The question is which of 12 crystals with the zinc-blende structure has a lattice thermal conductivity at 300 K of 451.4 W/(m K), within 20.0 W/(m K). The lattice thermal conductivity at 300 K is calculated with PET-OMAD-S in UPET, one candidate at a time.

Already known for all of them, the mean atomic mass is shown in the following table.

```
candidate  mean atomic mass (u)
BeTe                         68
AlAs                         51
SnC                          65
CdSe                         96
BP                           21
InAs                         95
GaSb                         96
BN                           12
TiC                          30
BeS                          21
SiGe                         50
BeO                          13
```

Within crystals with the zinc-blende structure, previous results suggest that a higher mean atomic mass usually comes with a lower lattice thermal conductivity at 300 K, so the mean atomic mass serves as a guide.

The calculation for GaSb, the first candidate, yields a lattice thermal conductivity at 300 K of 28.2 W/(m K). To bring the result up, a crystal with a lower mean atomic mass is needed, and TiC, with a mean atomic mass of 30 u, gives 76.9 W/(m K). That is too low, so a crystal with a lower mean atomic mass is chosen next: BN, whose mean atomic mass is 12 u. It gives 833.9 W/(m K). That is too high, so a crystal with a higher mean atomic mass is chosen next: BP, whose mean atomic mass is 21 u. It gives 448.6 W/(m K). With this the result falls inside the tolerance, which identifies the crystal that was looked for.